Calculations with Stillinger-Weber in LAMMPS 22 Jul 2025 were run to find the biaxial strain in the (11-20) plane that brings the volume per atom of Zn3CdHgS5 (R3m) to 21.38 Å³, within 0.03 Å³. Only the following settings are available for the runs: -2.25, -1.5, -0.75 and 0 %.

With the first setting, 0 %, the value is 21.73 Å³. So far the value is too high. Since stretching a crystal usually gives it more volume, the next setting lies on the side that corrects this, and −0.75 % gives 21.56 Å³. The last two runs, joined by a straight line, point to about −1.54 %. Taking the nearest setting, −1.5 %, gives 21.38 Å³. This lies within the tolerance, and the search ends here.